Finding the thickness of a film with (11-20) faces that gives B2PN (P3m1) a target ionisation energy

The target here is an ionisation energy of 5.621 eV for B2PN (P3m1), accepted within 0.040 eV. Runs at different values of the thickness of a film with (11-20) faces are calculated with HSE06@PBE in GPAW 26.7.0 until one meets it. The calculations start from structures that were relaxed earlier with PBEsol. No run can be made at settings other than 4.3, 5.8, 7.2 and 8.6 Å.

The first run, at 8.6 Å, gives 5.026 eV.

With the first run at the edge of the available settings already too low, the search can only continue in one direction. It proceeds to 7.2 Å, where the result is 5.234 eV.

This is closer, but the target has not yet been reached. The next run continues in the same direction, at 5.8 Å, and gives 5.635 eV.

With this result inside the tolerance, the workflow stops, having used three runs in total.